Here, 9 films with (110) faces are candidates for a surface energy of 0.40 J/m², with a tolerance of 0.06 J/m². Their surface energies are calculated singly with HSE06, run in VASP, until one fits. Previous calculations have established the mean nearest-neighbour distance of all the candidates, which are summarised in the table below.

| candidate | crystal structure | film | mean nearest-neighbour distance (Å) |
|---|---|---|---|
| AlInP2(110) | I-42d | 8.0 Å | 2.3838 |
| SiN2(110) | Pa-3 | 4.7 Å | 1.5668 |
| MgZnSe2(110) | I-42d | 8.2 Å | 2.4444 |
| TlCl(110) | rock salt | 11.2 Å | 3.1244 |
| Mg3BN3(110) | P4/mmm | 10.9 Å | 1.7417 |
| Pb3TeSe2(110) | P2/m | 7.6 Å | 2.8686 |
| TaNO(110) | P2_1/c | 7.0 Å | 1.9635 |
| CdZnS2(110) | I-42d | 7.9 Å | 2.3450 |
| SnS2(110) | I-42d | 8.1 Å | 2.3299 |

Earlier results for films with (110) faces show that those with a larger mean nearest-neighbour distance mostly have a lower surface energy, and this guides the choice among the candidates.

1. The first calculation, for SnS2(110), yields 0.56 J/m².
2. Too high, then. Moving to a larger mean nearest-neighbour distance leads to CdZnS2(110) (2.3450 Å), for which the calculation returns 0.42 J/m².

This is the crystal the search was meant to find, and it took two runs to reach it.